## Search over strain along [111] under uniaxial stress for a wanted volume per atom of SiO2 (Fd-3m)

This workflow looks for the strain along [111] under uniaxial stress that brings the volume per atom of SiO2 (Fd-3m) to 17.03 Å³, allowing a deviation of 0.02 Å³, and answers the question with r2SCAN calculations in VASP 6.6.1. The available settings are 0, +1.5, +3 and +4.5 %, and runs at any other setting are not possible.

Starting at 0 %, the workflow obtains 16.90 Å³.

It is known that stretching a crystal usually gives it more volume. With the value so far too low, the workflow continues on the side this indicates and calculates +3 %, which yields 17.14 Å³.

The linear estimate from the last two runs is about +1.6 %. Taking the nearest available setting, +1.5 %, the calculation gives 17.02 Å³.

The run at +1.5 % gives 17.02 Å³, which meets the target of 17.03 Å³. In total, three runs were needed.